Which of these 8 crystals of two elements has a density of 6.49 g/cm³, give or take 0.40 g/cm³? We go through them one by one, computing the density with PBEsol+D3(BJ) in VASP. We already know the mean atomic mass of all the candidates:

| candidate | mean atomic mass (u) |
|---|---|
| YPt3 (Cu3Au type) | 168.54 |
| CdS (rock salt) | 72.23 |
| LaIn (CsCl type) | 126.86 |
| TiNi (CsCl type) | 53.28 |
| AlN (wurtzite) | 20.49 |
| Cu2O (Pn-3m) | 47.70 |
| Al2Pt (antifluorite) | 83.01 |
| TaN (NiAs type) | 97.48 |

Among earlier results for crystals of two elements, those with a higher mean atomic mass mostly have a higher density, so that is what guides the choice here. First up is YPt3, which gives 17.30 g/cm³. The value lies above the target. A crystal with a lower mean atomic mass should help, so CdS (72.23 u) is next, giving 6.27 g/cm³. The result for CdS is 6.27 g/cm³, close enough to 6.49 g/cm³, and that took two runs in total.